### Setting biaxial strain in the (0001) plane to obtain a target density for Si3GeO8 (P321)

At which biaxial strain in the (0001) plane would the density of Si3GeO8 (P321) come to 2.50 g/cm³, within 0.01 g/cm³? This was determined by PBEsol calculations in GPAW 26.7.0. The set of settings at which runs could be made was restricted to -2, -1, 0, +1 and +2 %.

At 0 %, the first run gave 2.41 g/cm³. The current value was too low, and stretching a crystal usually lowers its density. Accordingly, −2 % was chosen as the next setting. Its run gave 2.50 g/cm³. The tolerance was met at this point, and the search ended.